A target degree of spin polarisation near the Fermi level among crystals that contain zirconium

Which of 8 crystals that contain zirconium has a degree of spin polarisation near the Fermi level of 32.90 %, within 1.00 %? We calculate the degree of spin polarisation near the Fermi level for one candidate at a time with PW91 in FLEUR MaX-R8.1. The crystal structures had been relaxed with PBEsol before these calculations.

The table below lists the known mean atomic mass of each candidate.

```
candidate            mean atomic mass (u)
Ba2ZrMoO6 (Fm-3m)                      56
Zr2FeBiTe2 (P-4m2)                    117
ZrMn2 (cubic Laves)                    67
ZrRuN2 (P4/mmm)                        55
Sr2ZrOsO6 (P4/mmm)                     55
ScZrVMn (Pmmm)                         61
ZrTi2VN4 (P2/m)                        37
ZrVGe2 (P4/mmm)                        72
```

Previous results for crystals that contain zirconium point to a simple trend, in which those with a higher mean atomic mass mostly also have a higher degree of spin polarisation near the Fermi level. The choice of candidates follows this trend. Starting with ZrMn2, we get 35.09 %. To bring the result down, we choose ScZrVMn, whose mean atomic mass is lower at 61 u. The calculation gives 37.82 %. For ScZrVMn the result moved the wrong way, against the rule of thumb, which shows that the mean atomic mass does not settle everything. The search continues. To bring the result down, we choose ZrRuN2, whose mean atomic mass is lower at 55 u. The calculation gives 29.31 %. From the last two results, a straight line reaches the target at a mean atomic mass of about 58 u. We take Ba2ZrMoO6 (56 u), the nearest remaining candidate, and get 32.96 %. The value agrees with the target within the tolerance, and the search is complete after four runs.